## Matching a wanted minimum direct gap within crystals that contain gallium

This section looks for a minimum direct gap of 4.8 eV, within 0.2 eV, among 10 crystals that contain gallium. We compute the minimum direct gap of each candidate separately, with HSE06@PBE in GPAW 26.7.0. The geometries come from an earlier relaxation with PBE. The known mean atomic mass of the candidates is as follows.

```
candidate    structure  mean atomic mass (u)
Al4GaP5            I-4                 33.25
Ga2TeS            Ima2                 74.78
AlGa2In2N5      C222_1                 46.61
Sr2NbGaO6        Fm-3m                 43.39
Cs2GaTlI3F3        R3m                 97.76
GaAlSb2          P-4m2                 85.06
GaInO3             R-3                 46.51
Al5GaAs6          P3m1                 54.51
Li2AlGaO4       C222_1                 21.82
Al3GaO6             Pm                 24.67
```

In earlier results for crystals that contain gallium, the mean atomic mass and the minimum direct gap mostly move in opposite directions. A higher mean atomic mass thus points to a smaller minimum direct gap. This guides the choice.

The first candidate is AlGa2In2N5. Its minimum direct gap comes out at 1.6 eV. The value falls short of the target. A lower mean atomic mass is called for. Al3GaO6 has 24.67 u and gives 4.8 eV. This is the crystal that was sought.